This search asks which biaxial strain in the (001) plane gives Ni2Pt2SiGe3 (Pm) a strain normal to the plane of −1.8 %, to within 0.4 %. Each step is a PET-OMat-S calculation in UPET 0.3.1. Only the settings -3, -1.5, +1.5 and +3 % are available for calculation.

Starting at −1.5 %, we get 1.8 %. So far the result is too high, and physics points the way: a crystal that is stretched in a plane usually gets thinner across it. The search therefore tries +3 % and obtains −3.4 %. Drawing a straight line through the two latest points puts the target near +1.6 %. At +1.5 %, the nearest setting we can use, the value is −1.7 %. The value falls inside the tolerance around the target, which ends the search after three runs.